This section determines the strain along [11-20] under uniaxial stress for which the uniaxial stress of LaScB2O6 (R-3) is -2.417 GPa within 0.200 GPa. All runs use r2SCAN in VASP. Runs are available at -1.5, -0.75, +0.75 and +1.5 % and at no intermediate or further settings.

At +1.5 %, the first calculation gives 2.471 GPa.

So far the result is too high. From physics, more stretching needs more tensile stress. Accordingly, -0.75 % was run next, and it gave -1.174 GPa.

From the last two runs, a linear estimate gives roughly -1.52 %. The next run is therefore at -1.5 %, the nearest possible setting, and gives -2.302 GPa.

This is within the tolerance, so the search ends after three runs.